Selecting from crystals of space group P4mm that contain copper by density

This search aims to identify, among 12 crystals of space group P4mm that contain copper, one whose density equals 8.82 g/cm³ within 0.20 g/cm³. The density of each candidate is computed individually with PBE in VASP 6.6.1. The following table lists the candidates with their previously known mean atomic mass.

| candidate | mean atomic mass (u) |
|---|---|
| TiCdNiCu | 71 |
| Ti2Al2Ni2CuRu | 54 |
| Sc2Cu3Ru3C2 | 61 |
| Cu2GeBiP | 88 |
| Cu2GeSbP | 70 |
| Al3CuPd3Pt | 82 |
| AlCoCuPt | 86 |
| ZrHfCu6B | 74 |
| CaYCuAgO5 | 42 |
| CdCu2SnO4 | 53 |
| Cu2GeAsP | 61 |
| Co3Ni4Cu | 59 |

For crystals of space group P4mm that contain copper, the density is mostly higher where the mean atomic mass is higher, according to earlier results. This relation informs the selection. The first candidate is TiCdNiCu, with a calculated density of 7.74 g/cm³. Because the result lies below the target, the choice falls on a crystal with a higher mean atomic mass, namely Al3CuPd3Pt (82 u). The calculated value is 9.53 g/cm³. The straight line defined by the two most recent results reaches the target at a mean atomic mass near 78 u. Accordingly, ZrHfCu6B is calculated next, its mean atomic mass of 74 u being the closest among those left. The result is 8.92 g/cm³. The target is met by ZrHfCu6B, with 8.92 g/cm³, after three runs.